At what strain along [001] under uniaxial stress does the minimum direct gap of Sb2S3 (Pnma) reach 1.204 eV, within 0.005 eV? Calculations with rVV10 in the unnamed plane-wave code answer this. The settings that can be computed are -1, 0, +1 and +2 %.

The first run, at 0 %, gives 1.247 eV. The value is above the target. A second run at +1 % is needed to find the direction. It gives 1.287 eV. The next setting comes from a straight line through the last two runs, which gives about -1.1 %. The nearest available choice is -1 %. The run there gives 1.204 eV. This is within tolerance. The search ends at -1 %, with 1.204 eV, after three runs.

The following table collects the runs discussed above, from first to last.

| strain (%) | minimum direct gap (eV) |
|---|---|
| 0 | 1.247 |
| 1 | 1.287 |
| -1 | 1.204 |